## Setting the density of ZrHf3O8 (C2/m) through the biaxial strain in the (001) plane

The task is set for ZrHf3O8 (C2/m). At which biaxial strain in the (001) plane does its density come to 8.49 g/cm³, within 0.01 g/cm³? Calculations with PBE in CP2K 2026.2 are used to answer this. Calculations can be carried out at -3, -2, -1 and 0 %, and at no other settings.

The starting point is -2 %. There, 8.42 g/cm³ is found.

The present value is too low. The side to search is set by a known relation: stretching a crystal usually lowers its density. Accordingly -3 % is used. It yields 8.49 g/cm³.

The result is close enough to 8.49 g/cm³, and the search is complete.